CoNiSi4 (P4/mmm): volume per atom against strain along [001] under uniaxial stress

The strain along [001] under uniaxial stress giving CoNiSi4 (P4/mmm) a volume per atom of 13.216 Å³ (within 0.007 Å³) is sought. Each run uses PBE in SIESTA. Runs are available only at -2, -1, 0, +1 and +2 %.

Run 1, at 0 %: 13.149 Å³. The result is too low, and stretching a crystal usually gives it more volume. That points to +2 %, which was run next and gives 13.217 Å³. The result is close enough to 13.216 Å³. Search ends. For reference: 13.216 Å³ exactly at about +1.97 % (interpolated).